The aim is a density of 3.240 g/cm³ for AlBN2 (R3m), within 0.009 g/cm³, and the biaxial strain in the (0001) plane needed for it is determined by calculation (PBEsol, VASP). For this question, results can be obtained at -1.6, -0.8, 0, +0.8 and +1.6 % only.

A first run was made at 0 %, giving 3.333 g/cm³. The result so far is too high. Given that stretching a crystal usually lowers its density, the appropriate next setting is +1.6 %, and the value obtained with it is 3.244 g/cm³. This agrees with the target of 3.240 g/cm³ within the tolerance. The search is therefore completed, after two runs.